Find the biaxial strain in the (10-10) plane that brings the minimum direct gap of Al2GaInO6 (R3) to 3.489 eV within 0.020 eV. Calculations use LDA in CP2K. Restrict the search to -3.6, -2.4, -1.2 and 0 %, since these are the only settings at which runs can be carried out.

Starting at 0 %, the calculation gives 3.448 eV.

Since the first run was already at an end of the range and came out too low, all remaining settings lie on one side. −1.2 % is next and gives 3.546 eV. No setting meets the tolerance. The neighbouring settings −1.2 % and 0 % give results either side of the target of 3.489 eV, but neither lies close enough. The nearer is 0 %, with 3.448 eV, and a straight line between the two results reaches 3.489 eV at about −0.5 %.